### Matching a target electron affinity within a set of films with (010) faces

9 films with (010) faces are candidates. Goal: electron affinity 4.67 eV within 0.07 eV. The electron affinity of each is computed in turn with PBE in Quantum ESPRESSO 7.5. For each candidate, the mean nearest-neighbour distance is already available from earlier calculations. Values are listed below.

```
candidate        crystal structure    film  mean nearest-neighbour distance (Å)
Na2Au2TeSe(010)               Amm2   9.3 Å                                 2.68
TaVO5(010)                  P2_1/m   7.5 Å                                 1.77
TiO2(010)                     Pnma   9.4 Å                                 1.83
LiPbIO(010)                   C2/m   8.1 Å                                 2.14
TiGeO4(010)                   Cmmm   6.5 Å                                 1.86
Ga5AsP4(010)                    Cm   5.9 Å                                 2.38
NbVO5(010)                      Cm   7.5 Å                                 1.74
ZnCd2Se2S(010)                  Cm   6.3 Å                                 2.44
HfO2(010)                   Pca2_1  15.1 Å                                 2.06
```

Earlier results for films with (010) faces show that those with a larger mean nearest-neighbour distance mostly have a smaller electron affinity. This guides the choice of candidates.

Starting with TiO2(010), the calculation gives 4.39 eV.

That is too low. Next comes a crystal with a smaller mean nearest-neighbour distance: NbVO5(010), at 1.74 Å. It gives 4.98 eV.

By a linear estimate from the last two results, the target lies at about 1.79 Å in mean nearest-neighbour distance. Next is TaVO5(010) (1.77 Å): 4.98 eV.

In total, three runs were made. The wanted mean nearest-neighbour distance was expected between 1.77 Å and 1.83 Å, judging by the results and the rule that directed the search. The untried candidates all lie outside this range. The closest result belongs to TiO2(010): 4.39 eV.